Setting the basal-plane product of resistivity and mean free path of ScTe (NiAs type) through the strain along [0001] under uniaxial stress

Calculations with PBEsol in Quantum ESPRESSO are used to find at which strain along [0001] under uniaxial stress the basal-plane product of resistivity and mean free path of ScTe (NiAs type) comes to 24.6 ×10⁻¹⁶ Ω m², within 0.2 ×10⁻¹⁶ Ω m². Calculations can be done at -2.4, -1.2, 0, +1.2 and +2.4 % only.

At 0 %, the first run gives 21.8 ×10⁻¹⁶ Ω m². This lies below the target. A second setting, −1.2 %, is tried to find the direction. The result is 23.3 ×10⁻¹⁶ Ω m². Drawing a straight line through the last two results gives about −2.2 %. At −2.4 %, the nearest setting, the result is 24.5 ×10⁻¹⁶ Ω m². This value is within the tolerance of the target. The search took three runs in total.